Calculations with PET-OMAD-S in UPET were used to find the share of Sb replaced by As that brings the shear modulus of GaAlSb2 (Cm) to 32.62 GPa within 0.50 GPa. The computed settings are restricted to 0, 25, 50, 75 and 100 %.

At 0 %, the first calculation yields 27.67 GPa. An end setting was used first and its value is too low. Only one side is left to search, and 25 % comes next, with 29.37 GPa. From a straight line through the previous two runs, the target is expected at about 73 %. The next run was therefore made at 75 % and gives 34.49 GPa. Drawing a straight line through the last two points places the target at about 57 %. The run at 50 %, the nearest available setting, gives 32.55 GPa. The deviation from the target of 32.62 GPa is within the tolerance, and the search ends after four runs.